Calculations with SevenNet-l3i5 in SevenNet 0.13.0 are used to search 9 films that contain cadmium for one whose surface energy comes to 0.768 J/m², allowing a deviation of 0.030 J/m², with one candidate calculated at a time. Previous calculations supply the mean nearest-neighbour distance of all candidates considered here, which are listed in the following table.

| candidate | crystal structure | film | mean nearest-neighbour distance (Å) |
|---|---|---|---|
| MnCdS2(100) | Pmn2_1 | 8.2 Å | 2.398 |
| MgCdS2(11-20) | P3m1 | 12.2 Å | 2.460 |
| MgZn2CdTe4(010) | Cm | 9.0 Å | 2.678 |
| Cd3Te2Se(010) | Imm2 | 20.2 Å | 2.743 |
| Zn2CdHg3Te6(010) | Cm | 6.7 Å | 2.712 |
| CdHgTeSe(11-20) | P3m1 | 9.1 Å | 2.691 |
| CdSnO3(001) | C2/m | 7.0 Å | 2.072 |
| Mg3Cd3Te2SeS3(10-10) | P31m | 19.5 Å | 2.543 |
| Zn2CdS3(100) | Cmc2_1 | 11.9 Å | 2.349 |

Among films that contain cadmium, a larger mean nearest-neighbour distance has mostly gone together with a lower surface energy in earlier results, which provides a guide for the search.

Starting with Mg3Cd3Te2SeS3(10-10), the calculation gives a surface energy of 0.259 J/m².

The result is too low, so a candidate with a smaller mean nearest-neighbour distance is needed, and CdSnO3(001), at 2.072 Å, gives 0.836 J/m².

The result lies above the target, so the next candidate should have a larger mean nearest-neighbour distance. This is Zn2CdS3(100), whose mean nearest-neighbour distance is 2.349 Å, and it yields 0.353 J/m².

After three runs, the search ends without a match. Taken together with the rule that guided the selection, the results so far place the wanted crystal at a mean nearest-neighbour distance between 2.072 Å and 2.349 Å, yet none of the candidates still untried falls within that interval. The closest result obtained was that of CdSnO3(001), at 0.836 J/m².